## Searching films that contain carbon for a wanted electron affinity

Using PBEsol in the unnamed code, we calculate the electron affinity of 14 films that contain carbon one at a time until one comes to 4.37 eV, within 0.10 eV.

The following table summarises what earlier calculations tell us about the band gap of each candidate.

```
candidate       crystal structure             film  band gap (eV)
Si2CN4(010)                P2_1/m            5.5 Å            2.4
Hf2CN4(10-11)               P-3m1           11.3 Å            2.7
GeSn3C2(11-20)               P3m1            3.8 Å            0.6
SiC(10-10)                 P6_3mc  5.3 Å, H-capped            3.0
Si7C(010)                      Cm            3.6 Å            0.7
Si2GeC(100)                Pmn2_1            6.8 Å            0.3
Na5LiC6(010)                 Imm2            6.1 Å            3.4
Ge2Sn3C(11-20)               P3m1            4.1 Å            0.4
WSiC2(11-20)               P6_3mc            6.2 Å            0.2
Ge2SnC3(010)                 Imm2  5.0 Å, H-capped            2.5
KSrCO3F(11-20)              P-6m2            7.8 Å            3.6
TaSiC2(11-20)                P3m1            6.4 Å            0.1
Si4GeC(11-20)                P3m1            3.6 Å            0.6
Si5C(100)                   I-4m2  5.4 Å, H-capped            0.2
```

To choose the next candidate, we rely on a trend seen in earlier results for films that contain carbon: a larger band gap mostly comes with a smaller electron affinity. Our first choice is Si2CN4(010). Its electron affinity is 3.69 eV. That is too low, so next comes a crystal with a smaller band gap: Si7C(010), whose band gap is 0.7 eV. It gives 4.42 eV. This is the crystal we were looking for, and the search ends here.